We search 14 crystals that contain gallium for a longitudinal speed of sound of 5.38 km/s, allowing a deviation of 0.20 km/s. The calculations, one candidate at a time, use PET-OMat-S in UPET. From earlier calculations we know the mean nearest-neighbour distance of each candidate, and these values are collected in the table that follows.

| candidate | structure | mean nearest-neighbour distance (Å) |
|---|---|---|
| Sc6Al3GaIn2N12 | P-1 | 2.1694 |
| GaAl3As4 | Pm-3m | 2.6628 |
| AlGa2InSb4 | Amm2 | 2.7165 |
| Mn6GaSn | P-6m2 | 2.5391 |
| AlGa4P5 | I-4 | 2.3823 |
| TiGaAu | half-Heusler | 2.6378 |
| AlGaInAs3 | P3m1 | 2.5285 |
| Sr2VGaO6 | P4/mmm | 2.0629 |
| Ga3InBSb5 | R3m | 2.5934 |
| Al3Ga3In2As8 | C2 | 2.5050 |
| Li2AlGaTe2Se2 | P1 | 2.5320 |
| Al2Ga3As4P | Cm | 2.4454 |
| GaBPN | Pmn2_1 | 1.7781 |
| Y5Ga2N7 | R3m | 2.1469 |

Among crystals that contain gallium, earlier results show that the longitudinal speed of sound is mostly lower when the mean nearest-neighbour distance is larger, which gives us a sensible order in which to test the candidates.

The calculation for AlGa4P5, our first candidate, yields 6.23 km/s. Too high. A crystal with a larger mean nearest-neighbour distance should bring us closer, so we try AlGaInAs3 with 2.5285 Å, which gives 4.60 km/s. From the last two results, a linear estimate gives a mean nearest-neighbour distance of roughly 2.4585 Å. Among the candidates left, Al2Ga3As4P is nearest with 2.4454 Å. The result is 5.29 km/s. That makes this crystal the one sought, and no further candidates need to be checked.